Using rev-vdW-DF2 in Quantum ESPRESSO 7.5, we search 13 crystals of space group P2_1/m for one with a volume per atom of 24.8 Å³, allowing a deviation of 0.4 Å³. Candidates are calculated one at a time.

Before the search begins, the mean atomic mass is known for every candidate. The table lists these values.

| candidate | mean atomic mass (u) |
|---|---|
| HfS2 | 80.87 |
| Sn2SeS3 | 68.76 |
| BiSbTe3 | 142.71 |
| Pb3SO6 | 74.97 |
| Ge2SeS | 64.07 |
| Sn3S2 | 84.05 |
| Pb3SeO6 | 79.66 |
| TiMoTeSe3 | 84.72 |
| SnPbO2 | 89.48 |
| MoTe2 | 117.05 |
| HfS3 | 68.67 |
| GeSnSeS | 75.59 |
| MoO3 | 35.99 |

In earlier results for crystals of space group P2_1/m, the mean atomic mass and the volume per atom mostly rise together, so a higher mean atomic mass points to a larger volume per atom. This guides the choice.

For Pb3SO6, the first candidate, the calculated volume per atom is 16.7 Å³. That is too low. Moving to a higher mean atomic mass, we take MoTe2, whose mean atomic mass is 117.05 u. Its result is 25.7 Å³. Since the result is above the target, we look for a lower mean atomic mass. SnPbO2, at 89.48 u, gives 19.2 Å³. The search ends without finding the crystal. As the rule guiding the search and the results so far suggest, its mean atomic mass should be between 89.48 u and 117.05 u. No candidate that has not yet been tried lies in this interval. Of the crystals computed, MoTe2 gave the closest value, 25.7 Å³.